This section searches 11 crystals of space group Immm for one with a density of 7.940 g/cm³ within 0.200 g/cm³. Each candidate's density is calculated in turn with PBEsol, using VASP. The mean atomic mass is already known for every candidate and is listed below.

```
candidate  mean atomic mass (u)
Rb5Br2Cl3                 69.35
Al4Cu                     34.29
TiNb2C3                   44.95
Pb3SeS2                  127.45
TiSi2SnO8                 29.23
Pb5Se4S                  138.39
Mn2CoO3                   36.13
NiAsTe                    87.07
Sr3Cu2O5                  46.99
Si2SnCO8                  26.24
Zn2Al3                    42.34
```

The choice is guided by earlier results for crystals of space group Immm, in which a higher mean atomic mass usually accompanies a higher density.

First to be calculated is TiNb2C3, with a density of 7.004 g/cm³.

Since the result is below the target, Rb5Br2Cl3 is chosen next for its higher mean atomic mass of 69.35 u. Its result is 3.108 g/cm³.

Rb5Br2Cl3 does not follow the expected trend: its result is further from the target. The mean atomic mass alone is therefore not a reliable guide, and the search carries on. With the value below the target, a candidate with a higher mean atomic mass is needed, and Pb3SeS2 (127.45 u) gives 7.952 g/cm³.

The result is within tolerance of the target, which identifies this as the crystal sought.